Target: a volume per atom of 14.986 Å³ (tolerance 0.010 Å³) for WP2 (C2/m), adjusted through the strain along [001] under uniaxial stress. Method: PBE, CP2K 2026.2. Calculations are available only at 0, +1, +2 and +3 %.

The first run, at 0 %, gives 14.833 Å³. It is known that stretching a crystal usually gives it more volume. As the value so far is too low, the next run used +1 % and yielded 14.894 Å³. The previous change moved the value toward the target without reaching it. Continuing in the same direction, the run at +3 % gives 15.028 Å³. From a straight line through the previous two runs, the target is expected at about +2.4 %. The next run was therefore made at +2 % and gives 14.959 Å³. The results at the neighbouring settings +2 % and +3 % enclose the target of 14.986 Å³, and both miss it by more than the tolerance. The closest value, 14.959 Å³, belongs to +2 %. Linear interpolation places the target near +2.4 %.